**Picking out a crystal of wanted Young's modulus from crystals that contain aluminium**

Among 15 crystals that contain aluminium, we look for a Young's modulus of 210 GPa within 9 GPa. Candidates are run one after another with SevenNet-0 in SevenNet. Known values of the formation energy, taken from earlier calculations, are given for all candidates in the table.

```
candidate     structure  formation energy (eV/atom)
Sc2AlN3            C2/m                      -1.641
Al2PdRu          P4/mmm                      -0.889
Rb2Al2Bi2O7       P-3m1                      -2.063
AlAuS2         P6_3/mmc                      -0.714
ScAlGa2O6           R-3                      -2.539
AlGa3In6P10          C2                      -0.304
Al3BSb2As2         Pmm2                      -0.085
AlInCu2O4          R-3m                      -1.542
LuScAl2O6        P4/mmm                      -3.030
Al2B3Sb5           Imm2                       0.249
Al3GaIn2P2N4         P1                      -0.456
Zn2Al3             C2/m                       0.016
Al2In3As5            Cm                      -0.333
AlGaTlSb3          Imm2                      -0.071
BaSrAl8            Cmmm                      -0.252
```

The choice is guided by earlier results for crystals that contain aluminium: where the formation energy is higher, the Young's modulus is mostly lower.

A first run on BaSrAl8 yields 38 GPa. Too low. Moving to a lower formation energy, we try Rb2Al2Bi2O7 (-2.063 eV/atom) and get 36 GPa. With Rb2Al2Bi2O7, the value moved away from the target despite the rule of thumb. Since formation energy does not settle it alone, the search continues. With the result too low, we turn to LuScAl2O6, which has a lower formation energy (-3.030 eV/atom). Result: 270 GPa. The linear estimate from the last two results is a formation energy of about -2.782 eV/atom. ScAlGa2O6, with -2.539 eV/atom, is nearest among those left and gives 207 GPa. With this result, the crystal that was looked for is found after four runs.